**Tuning the volume per atom of BaTiO3 (P4mm) by means of the biaxial strain in the (100) plane**

The aim here is to find the biaxial strain in the (100) plane at which BaTiO3 (P4mm) has a volume per atom of 13.29 Å³, within 0.05 Å³, using PBEsol calculations in Quantum ESPRESSO 7.5. No intermediate settings are available, as runs are limited to -3, -1.5, 0, +1.5 and +3 %.

The search begins with a run at 0 %. The result is 12.75 Å³. At this point the result is too low. It is known that stretching a crystal usually gives it more volume, so the search moves to +3 %, obtaining 13.26 Å³. As this falls within the tolerance, the search is complete after two runs.